Among 12 films that contain tin, the search looks for one with a minimum direct gap of 3.2 eV (within 0.1 eV). Each candidate is calculated separately with HSE06 in the unnamed plane-wave code. For each candidate, the mean nearest-neighbour distance is already known from previous calculations. These values are listed below.

\begin{tabular}{lrrr}
\hline
candidate & crystal structure & film & mean nearest-neighbour distance (Å) \\
\hline
CdSnO3(11-20) & R3c & 11.1 Å & 2.05 \\
Ag2SnSeS2(100) & Cmc2\_1 & 12.2 Å & 2.43 \\
BeAg2SnS4(100) & I-4 & 14.1 Å & 2.23 \\
Zn2GeSnAs4(100) & I-4 & 5.7 Å & 2.44 \\
GeSn4Te5(100) & I4 & 4.9 Å & 2.82 \\
Ca2SnO4(100) & Pbam & 14.3 Å & 2.13 \\
MgSn2Pb2Se5(010) & Imm2 & 12.0 Å & 2.75 \\
Cd2SiSnP4(100) & I-4 & 5.8 Å & 2.36 \\
SnO2(110) & Pbcn & 7.3 Å & 1.99 \\
CdSn4Se5(100) & I4/m & 9.3 Å & 2.73 \\
Sr2SnO4(110) & Cmce & 5.2 Å & 2.11 \\
Sn2Te5(100) & C2/m & 5.8 Å & 2.82 \\
\hline
\end{tabular}

Among films that contain tin, earlier results suggest that the minimum direct gap mostly falls as the mean nearest-neighbour distance rises. The search uses this to choose the next candidate. First, Zn2GeSnAs4(100) is calculated. Its minimum direct gap is 0.5 eV. The last result is too low, so a crystal with a smaller mean nearest-neighbour distance is next: SnO2(110), whose mean nearest-neighbour distance is 1.99 Å. It gives 3.2 eV. This crystal meets the target of 3.2 eV, which ends the search.